# Finding a crystal with a chosen volume per atom among crystals of two elements

Here we search among 13 crystals of two elements for a volume per atom of 8.58 Å³. A result within 1.00 Å³ counts as a match. We calculate the candidates one after another with PBE+D3 in SIESTA 5.4.2.

For each candidate, the mean atomic mass is already available. The table below lists it.

| candidate | structure | mean atomic mass (u) |
|---|---|---|
| SrSe | rock salt | 83 |
| CuI | P3m1 | 95 |
| SiO2 | fluorite | 20 |
| SnO2 | P4_2/mnm | 50 |
| InSb | zinc blende | 118 |
| BaO2 | I4/mmm | 56 |
| BeO | wurtzite | 13 |
| CdO | zinc blende | 64 |
| BeSe | wurtzite | 44 |
| GaSe | P-6m2 | 74 |
| LiBr | rock salt | 43 |
| PI3 | R-3 | 103 |
| CsF | rock salt | 76 |

Let us use what is already known about crystals of two elements. For these crystals, earlier results show that a higher mean atomic mass mostly comes with a larger volume per atom, and this helps us decide which candidate to try.

The first candidate is BeSe. Its volume per atom comes out as 17.18 Å³. Since the value exceeds the target, the next candidate should have a lower mean atomic mass. The calculation for BeO, whose mean atomic mass is 13 u, gives 6.93 Å³. A linear estimate from the last two results suggests a mean atomic mass of about 18 u. Among the crystals still left, SiO2 is nearest, at 20 u. Its result is 8.06 Å³. Because this result is within the tolerance, this crystal is the one we were looking for.